**The biaxial strain in the (100) plane that brings Bi4Te3S3 (Cm) to a chosen volume per atom**

The goal is to find the biaxial strain in the (100) plane at which the volume per atom of Bi4Te3S3 (Cm) comes to 29.676 Å³, give or take 0.020 Å³. The tool for this is PET-OMat-S+D3(BJ), run in UPET 0.3.1. Runs were possible at a fixed set of values, namely 0, +0.8, +1.6 and +2.4 %.

The first run, at 0 %, gives 29.365 Å³. So far the value is too low. Physics tells us that stretching a crystal usually gives it more volume. That points the search toward +0.8 %. The run there gives 29.516 Å³.

A straight line through the last two runs reaches the target at about +1.65 %. The nearest available setting is +1.6 %, which gives 29.666 Å³. It lies within the tolerance of the target. No further run is needed.